**Finding the biaxial strain in the (100) plane that gives Zn5Se3S2 (I-4m2) a chosen band gap**

Goal: a band gap of 1.23 eV for Zn5Se3S2 (I-4m2), within 0.01 eV, by choosing the biaxial strain in the (100) plane. Method: PBE, run in VASP. Only the settings 0, +0.5, +1 and +1.5 % are open to us.

At +1 %, the first run yields 1.28 eV. We are above the target. To learn the direction, a second run is needed. At +1.5 % it gives 1.23 eV. This meets the target within the tolerance. The search took two runs.